Finding the strain along [0001] under uniaxial stress that sets the mean nearest-neighbour distance of CdZnS2 (R3m)

We look for the strain along [0001] under uniaxial stress at which CdZnS2 (R3m) has a mean nearest-neighbour distance of 2.3777 Å, within 0.0005 Å. The runs use PBEsol in SIESTA. The search is limited to -2.4, -1.6, -0.8 and 0 %. Runs at other settings are not possible.

A first calculation at 0 % returns 2.3847 Å.

So far the result is too high. We know that stretching a crystal usually moves its atoms apart. This points to -0.8 %, which gives 2.3812 Å.

A straight line through the last two points gives about -1.60 %. The nearest available setting is -1.6 %. It yields 2.3777 Å.

The value is close enough. The search ends after three runs.

Below is the full list of runs, in the order they were made.

| strain (%) | mean nearest-neighbour distance (Å) |
|---|---|
| 0 | 2.3847 |
| -0.8 | 2.3812 |
| -1.6 | 2.3777 |